# Finding the strain along [100] under uniaxial stress that gives GaAlP2 (P-4m2) a set transverse strain

Find, with LDA in GPAW 26.7.0, the strain along [100] under uniaxial stress that gives GaAlP2 (P-4m2) a transverse strain of -0.39 % within 0.04 %. Only the settings -1.5, -0.75, +0.75 and +1.5 % are available for runs.

A first run at -0.75 % yields 0.21 %.

The value is too high. Since a crystal that is stretched in one direction usually shrinks across it, the next setting is +1.5 %, which gives -0.37 %. The result is close enough to -0.39 %, so the search is complete after two runs.